# Adjusting the biaxial strain in the (0001) plane to reach a target mean nearest-neighbour distance in Al7As6P (R3m)

At which biaxial strain in the (0001) plane does the mean nearest-neighbour distance of Al7As6P (R3m) reach 2.447 Å? We allow a tolerance of 0.001 Å and find the answer with r2SCAN calculations in VASP 6.6.1. Before we look for an answer, keep in mind that calculations can only be run at a fixed set of settings, namely -1, 0, +1 and +2 %.

The first run, at 0 %, gives 2.437 Å. The value so far is too low. We know that stretching a crystal usually moves its atoms apart, so the next setting should lie on the side this points to. We try +1 %, which gives 2.445 Å. The value moved toward the target without reaching it. The next run goes further, to +2 %, and gives 2.447 Å. That result lies within the tolerance, and we can stop here. The search took three runs.